### Lattice parameter a of Ge3N4 (I-43d) as a function of share of Ge replaced by Si

The aim is to find the share of Ge replaced by Si at which the lattice parameter a of Ge3N4 (I-43d) equals 6.79 Å to within 0.02 Å. Calculations were performed with PBEsol in GPAW 26.7.0. Within this data set, the setting takes the values 0, 16.7, 50, 83.3 and 100 % only.

A first run was made at 0 %. It gives 6.84 Å.

A value that is too high at the very end of the range leaves only the settings on one side to be tried, and the search accordingly moved to 16.7 %, where the result was 6.78 Å. This value lies within the tolerance of the target, and the search stops here.